# Finding the biaxial strain in the (001) plane that gives Zr3GeO8 (I-42m) a target density

The density of Zr3GeO8 (I-42m) should come to 6.07 g/cm³, within 0.01 g/cm³. Runs with LDA in CP2K 2026.2 search for the biaxial strain in the (001) plane that gives it. Runs are possible only at 0, +0.8, +1.6 and +2.4 %.

The first run, at 0 %, gives 6.21 g/cm³. The value so far is too high. Since stretching a crystal usually lowers its density, the next run uses +1.6 %, which gives 6.08 g/cm³. That is close enough to the target of 6.07 g/cm³, and the search stops after two runs.